Calculations with PBE+D3 in VASP were used to determine at which pressure the volume per atom of Mg3Zn2O5 (I4/mmm) came to 8.7 Å³, within 0.1 Å³. Runs could be performed only at 0, 5, 10 and 20 GPa.

The first run, at 0 GPa, gave 9.6 Å³. Because pressure lowers the volume per atom, and the value obtained so far was too high, the appropriate next setting was 10 GPa. It gave 9.1 Å³. A linear estimate from the last two runs put the target at about 18.0 GPa, so the next run was made at the nearest available setting, 20 GPa. It gave 8.7 Å³. This was within the tolerance, and the search ended there.